## Finding the strain along [11-20] under uniaxial stress that gives Bi2TeSe (P3m1) the volume per atom we want

For Bi2TeSe (P3m1), we look for the strain along [11-20] under uniaxial stress that brings the volume per atom to 31.251 Å³, within 0.007 Å³. Each run uses PBE+D3(BJ) in Quantum ESPRESSO. The settings we can actually compute are 0, +0.5, +1 and +1.5 %, and that is the full list.

We start at 0 % and get 31.149 Å³.

Right now we are too low. Here the physics helps: stretching a crystal usually gives it more volume. That points us to +0.5 %, which gives 31.200 Å³.

We take a linear estimate through the last two runs: about +1.00 %. The nearest available setting, +1 %, gives 31.248 Å³.

Close enough: the result sits within the tolerance, so the search ends here.

Here are all the runs we just went through, in the order we made them.

| strain (%) | volume per atom (Å³) |
|---|---|
| 0 | 31.149 |
| 0.5 | 31.200 |
| 1 | 31.248 |